## Looking through films that contain lead for the right work function

Goal: find a crystal among 11 films that contain lead with a work function of 2.98 eV ± 0.05 eV. Each candidate gets its own PBEsol run in GPAW 26.7.0. For each candidate, the mean nearest-neighbour distance from earlier calculations is as follows.

```
candidate         crystal structure                     film  mean nearest-neighbour distance (Å)
Mg3Si2Pb(111)                     –  15 Å, Pb at the surface                                 2.76
BaMg2Pb2(100)                P4/nmm                    7.4 Å                                 3.05
Ba3Sn7Pb8(11-20)                  –   8 Å, Pb at the surface                                 3.19
PbBi(001)                         –  13 Å, Pb at the surface                                 3.12
SiGe2Pb(11-20)                  R3m                    8.3 Å                                 2.49
CrPbO4(010)                    Cmmm                    6.7 Å                                 1.95
SrPbP(001)                        –   9 Å, Pb at the surface                                 2.69
BaPb(001)                      Cmcm                    9.6 Å                                 3.34
AlPb(100)                      C2/m                    5.3 Å                                 2.98
YGaPb(10-10)                  P-62m                   13.3 Å                                 2.85
GePb(11-20)                    P3m1                    5.8 Å                                 2.77
```

The choice leans on earlier results for films that contain lead, where a larger mean nearest-neighbour distance has mostly meant a smaller work function.

CrPbO4(010) goes first and comes out at 5.95 eV. That's too high, so next is a crystal with a larger mean nearest-neighbour distance: BaPb(001), at 3.34 Å. It gives 2.99 eV. BaPb(001) meets the target of 2.98 eV with 2.99 eV, after two runs.